## Finding the number of layers that sets the band gap of Ge2SeS (P2_1/m)

We wish to know the number of layers at which the band gap of Ge2SeS (P2_1/m) comes to 1.831 eV, give or take 0.010 eV. Calculations with HSE06@PBE, carried out in GPAW, will settle the question. It should be borne in mind that the atomic positions and cell shapes come from a prior relaxation with rev-vdW-DF2. Runs are available at 1, 2, 3 and 4 layers only, so the answer must be sought among these settings.

At 4 layers the calculation gives 1.597 eV. With the first run made at a limit of the range and its value too low, settings on only one side are left for consideration. 2 layers is selected next. The result is 1.691 eV.

The last step went the right way but not far enough, so we go further, to 1 layer. This gives 1.827 eV. We are within the tolerance, so the search is complete.